The target is a band gap of 3.60 eV, within 0.08 eV, among 9 crystals that contain selenium. Each candidate is calculated separately with PBE0@PBE in GPAW. The crystal structures come from an earlier relaxation with r2SCAN. The candidates and their known mean atomic mass are as follows:

```json
[
  {"candidate": "CdPbSeS", "structure": "Pmm2", "mean atomic mass (u)": 107.7},
  {"candidate": "Mg2Cd2Te3Se", "structure": "Fmm2", "mean atomic mass (u)": 91.9},
  {"candidate": "Pb6Te3SeS2", "structure": "Cm", "mean atomic mass (u)": 147.4},
  {"candidate": "Bi3AsSe3", "structure": "R3m", "mean atomic mass (u)": 134.1},
  {"candidate": "CsYHgSe3", "structure": "Cmcm", "mean atomic mass (u)": 109.9},
  {"candidate": "Zn5SeS4", "structure": "Imm2", "mean atomic mass (u)": 53.4},
  {"candidate": "RbBSe3", "structure": "P2_1/c", "mean atomic mass (u)": 66.6},
  {"candidate": "Cd3TeSe2", "structure": "P3m1", "mean atomic mass (u)": 103.8},
  {"candidate": "Na3Y3Se5S", "structure": "Cm", "mean atomic mass (u)": 63.6}
]
```

In earlier results for crystals that contain selenium, mean atomic mass and band gap mostly move in opposite directions, a higher mean atomic mass coming with lower values of band gap. The next candidate is chosen accordingly.

1. Calculated first, Cd3TeSe2 gives 1.50 eV.
2. Too low. Moving to a lower mean atomic mass, the next candidate is Zn5SeS4 (53.4 u), which yields 3.65 eV.

That meets the target of 3.60 eV, and the search stops after two runs.